The question here is which biaxial strain in the (0001) plane brings the density of PtSe2 (CdI2 type) to 9.93 g/cm³ within 0.01 g/cm³, and we address it with PBE+D3(BJ) in VASP. Only the settings -3, -2, -1 and 0 % were available for the calculations, and any answer must be drawn from them.

We begin at -3 %, which yields 10.02 g/cm³.
The value so far was too high. Because stretching a crystal usually lowers its density, the next run used -1 %, which gave 9.93 g/cm³.
The value is therefore acceptable, and the search concludes after two runs in total.